Looking among crystals that contain nitrogen for a given elastic constant C11

Question: which of the 9 crystals that contain nitrogen has an elastic constant C11 of 301.15 GPa, within 10.00 GPa? I calculate the elastic constant C11 with PET-OMAD-S in UPET 0.3.1, one candidate at a time.

I collect the formation energy of each candidate from earlier calculations in the table below.

| candidate | formation energy (eV/atom) |
|---|---|
| ZrNb2MoN4 (P-3m1) | -1.1012 |
| YIn2N3 (P-3m1) | -0.5291 |
| In5As2P2N (R3m) | -0.0387 |
| Sc2CuSnN4 (P-6m2) | -0.6095 |
| ScAl2Ga3N6 (P-4m2) | -1.0527 |
| TiTaN (P31m) | -1.3317 |
| Ga3AlN4 (P3m1) | -0.8283 |
| Al2PN (R-3m) | -0.5573 |
| Zr2VCN2 (I4mm) | -1.2948 |

Among crystals that contain nitrogen, a higher formation energy has mostly gone with a lower elastic constant C11 in earlier results, so I let the formation energy guide my choice. For ZrNb2MoN4, the first candidate, the elastic constant C11 is 454.41 GPa. Above target, so I go to YIn2N3, with a higher formation energy of -0.5291 eV/atom, and get 303.73 GPa. It matches 301.15 GPa within the tolerance, so this is the crystal I wanted.